Looking through crystals that contain indium for the right bulk modulus

The task here is to pick out, from 13 crystals that contain indium, one with a bulk modulus of 46.2 GPa to within 5.0 GPa. The bulk modulus is calculated one crystal after another, using PET-OMAD-S in UPET. From earlier calculations, the formation energy of each candidate is already known:

| candidate | structure | formation energy (eV/atom) |
|---|---|---|
| YGaIn2N4 | I4/mmm | -0.3924 |
| InB5As3N3 | Cm | -0.1865 |
| LiGaInPt | F-43m | -0.5393 |
| Ga2InP3 | I-4m2 | -0.3178 |
| In5As2P3 | Cm | -0.1988 |
| Sc4AlInN6 | Cm | -1.5251 |
| Li2InPd | F-43m | -0.4917 |
| Ga2In3N5 | R3m | -0.1797 |
| In3As2P | Imm2 | -0.1978 |
| GaInAsP | Pmm2 | -0.2540 |
| Ga2In2Sb3P | Cmm2 | -0.1032 |
| In3Sb2P | P3m1 | -0.0703 |
| Ga5InSb2As4 | Pm | -0.2000 |

Guide for the choice: in earlier results for crystals that contain indium, those with a higher formation energy mostly have a lower bulk modulus. Starting with LiGaInPt, the calculated bulk modulus is 102.5 GPa. That's too high, so next is a crystal with a higher formation energy: Ga2In2Sb3P, at -0.1032 eV/atom. It gives 49.6 GPa. That matches the target of 46.2 GPa, and the search is done after two runs.